The uniaxial stress of ZnS (zinc blende) should come to -0.9 GPa, within 0.1 GPa. Runs with PBE+D3(BJ) in GPAW search for the strain along [110] under uniaxial stress that gives it. The only available settings are -1, -0.5, +0.5 and +1 %.

A first run at -0.5 % yields -0.4 GPa. The current result is too high. This points to -1 %, because more stretching needs more tensile stress, and the run at -1 % gives -0.9 GPa. The result is within tolerance, which ends the search after two runs.